### Selecting from films with (101) faces by ionisation energy

The aim is to find, among 10 films with (101) faces, one with an ionisation energy of 2.90 eV (tolerance 0.10 eV). Each candidate is calculated in turn with PBEsol in VASP 6.6.1.

Below are the band gaps of the candidates, as found in earlier calculations.

```
candidate,crystal structure,film,band gap (eV)
Sc2BiSeBrO3(101),–,"7 Å, Se at the surface",2.584
ScVO4(101),I4_1/a,4.4 Å,3.210
InTlTe2(101),I4/mcm,8.1 Å,0.824
Ca4SiGe(101),P4/mmm,12.3 Å,0.638
KAlTe2(101),I4/mcm,10.7 Å,1.897
HfO2(101),P4_2/nmc,14.6 Å,4.142
ZrGeO4(101),I4_1/a,4.4 Å,3.294
ZnGa2S4(101),–,"9 Å, S at the surface",2.085
RbIn3Au2Te6(101),–,"8 Å, Au at the surface",1.178
Ti2SO3(101),–,"10 Å, S at the surface",1.518
```

For films with (101) faces, earlier results mostly pair a larger band gap with a higher ionisation energy, and this guides the search.

1. Starting with KAlTe2(101), the ionisation energy comes out as 4.78 eV.
2. Since the value is too high, we pick InTlTe2(101) with its smaller band gap (0.824 eV) and obtain 4.80 eV.
3. The result for InTlTe2(101) moved away from the target, against the rule of thumb, so the band gap is not all that counts. The search continues. Since the value is too high, we pick Ca4SiGe(101) with its smaller band gap (0.638 eV) and obtain 2.87 eV.

The result is within tolerance, so this is the crystal sought, and the search ends after three runs.